This section determines the biaxial strain in the (001) plane that brings the volume per atom of ZrHf3O8 (P-42m) to 11.549 Å³, to within 0.030 Å³, using PET-MAD-S 1.6 as implemented in UPET. Calculations are available only at the settings -1, 0, +1 and +2 %.

Starting at 0 %, the calculation produces 11.165 Å³. The value so far is too low. Since stretching a crystal usually gives it more volume, the next run used +2 %, which gave 11.530 Å³. The result at +2 %, 11.530 Å³, agrees with 11.549 Å³ within the tolerance, and the search stops after two runs.